### Which pressure gives the wanted lattice parameter a for Na4SrTe2F2 (P4/mmm)

I looked for the pressure at which Na4SrTe2F2 (P4/mmm) has a lattice parameter a of 4.44 Å, within 0.01 Å. The runs used SevenNet-0+D3(BJ) in SevenNet. The calculations can only be done at 0, 1, 2 and 4 GPa, so those are the values to pick from.

I began with a run at 1 GPa. It came out at 4.52 Å. We are too high at this point. It is known that pressure usually shortens the lattice parameters. That points to 2 GPa, which gives 4.49 Å. From the last two runs, a linear estimate gives roughly 3.7 GPa. So I ran 4 GPa, the nearest setting. That gave 4.44 Å. So 4 GPa does it, with 4.44 Å. In total I needed three runs.